Here we search for the biaxial strain in the (0001) plane that brings the mean nearest-neighbour distance of TiSe2 (CdI2 type) to 2.5436 Å within 0.0010 Å, using rev-vdW-DF2 in VASP. The available settings are -1.6, -0.8, 0, +0.8 and +1.6 %, and no others can be used for a run.

The first run, at 0 %, gives 2.5546 Å. So far the result is too high. We know that stretching a crystal usually moves its atoms apart, and this tells us which side to move to. The next setting is −0.8 %, and it gives 2.5490 Å. Drawing a straight line through the last two points, we expect the target at about −1.57 %. At −1.6 %, the nearest setting we can use, the result is 2.5440 Å. Since this lies within the tolerance, we stop here.

All the runs above appear in the table below, in the order in which they were performed.

```
strain (%)  mean nearest-neighbour distance (Å)
0                                        2.5546
−0.8                                     2.5490
−1.6                                     2.5440
```